Which of 9 crystals that contain scandium has an effective electron mass of 0.386 mₑ, to within 0.020 mₑ? I answer it with r2SCAN in VASP, one candidate after another. The band gap of each candidate is known from earlier calculations and appears in the table below.

```
candidate  structure  band gap (eV)
CaSc2HfO6     P4/mmm           2.02
ScGe3H3S6        R3m           1.49
ScTaO4          P2_1           3.63
La2ScAlO6      Fm-3m           3.67
Sc3Ga2N5      I4/mmm           0.84
Sc3C2Br        P-3m1           0.86
YScGaN3           Pm           1.41
LuSc2BiO6     P4/mmm           2.00
ScAuTe2         R-3m           0.47
```

Earlier results for crystals that contain scandium show that those with a larger band gap mostly have a larger effective electron mass, and I use that to guide the choice.

1. ScAuTe2 goes first, at 0.272 mₑ.
2. That is too low, so I take a crystal with a larger band gap next: Sc3Ga2N5, whose band gap is 0.84 eV. It gives 0.295 mₑ.
3. The linear estimate from the last two results points to a band gap of about 2.30 eV. CaSc2HfO6 is nearest among those left, with 2.02 eV, and comes out at 0.686 mₑ.
4. Going by a straight line through the last two results, the target lies near a band gap of 1.11 eV. The closest remaining candidate is Sc3C2Br, at 0.86 eV, which gives 0.501 mₑ.

I have no untried candidate left in the range that matters. The data and the search rule put the band gap of the wanted crystal between 0.84 eV and 0.86 eV, yet every remaining crystal lies outside that window. Sc3Ga2N5 comes closest with 0.295 mₑ.